Which pressure gives AlBN2 (P-6m2) an effective electron mass of 0.684 mₑ, within 0.010 mₑ? Calculations with rVV10, carried out in the unnamed code, settle this. No settings other than 0, 2, 4 and 6 GPa can be run.

Starting at 0 GPa, the calculation returns 0.842 mₑ. The first run used an extreme setting, and its value was too high. Only settings on one side therefore remain. The next run uses 2 GPa. It gives 0.684 mₑ. This result is within the tolerance. No further run is needed.